The shear strain between [100] and [001] at which the minimum direct gap of Si9C (I-4) comes to 1.166 eV, within 0.009 eV, is sought. Calculations were performed with r2SCAN in VASP 6.6.1. No settings other than 0, +1.5, +3 and +4.5 % were considered in the calculations.

First, a run at 0 % is performed, giving 1.354 eV. A value that was too high was obtained in the first run, which used one of the two extreme settings. The remaining candidates all lay on one side, and +3 % was taken next. The result was 1.267 eV.

Since the target was approached but not reached, the setting is moved further, to +4.5 %. This gives 1.168 eV. This value lies within the tolerance, so the search was concluded after three runs.

In the table below, the runs described above are given in chronological order.

```
strain (%)  minimum direct gap (eV)
0                             1.354
3                             1.267
4.5                           1.168
```